We look for the biaxial strain in the (100) plane at which Ge5Sn (Imm2) has a density of 5.20 g/cm³, within 0.01 g/cm³, and run MACE-MPA-0 calculations in MACE to find it. The workflow accepts only 0, +0.8, +1.6 and +2.4 % as settings, so the answer has to come from this list.

We start at 0 % and get 5.31 g/cm³.

So far the result is too high. We know that stretching a crystal usually lowers its density, so the next run uses +1.6 % and gives 5.20 g/cm³.

This meets the target of 5.20 g/cm³ within the tolerance, which ends the search after two runs.